**Finding the biaxial strain in the (100) plane that gives HfWO5 (Pm) a chosen mean nearest-neighbour distance**

For HfWO5 (Pm), we want the biaxial strain in the (100) plane that gives a mean nearest-neighbour distance of 1.9005 Å within 0.0009 Å. Calculations with PBE in VASP settle this. Only the settings -1.5, -0.75, 0, +0.75 and +1.5 % are available for runs.

Our first run is at 0 %. It yields 1.9055 Å. Because stretching a crystal usually moves its atoms apart, a value that is too high calls for −1.5 % next. This run gives 1.8968 Å.

From the last two runs, a linear estimate places the target at about −0.86 %. At −0.75 %, the nearest available setting, we obtain 1.9011 Å. This result is close enough to 1.9005 Å, so we stop here.

Here is the full list of runs, kept in the order in which they were made.

```
strain (%)  mean nearest-neighbour distance (Å)
0                                        1.9055
−1.5                                     1.8968
−0.75                                    1.9011
```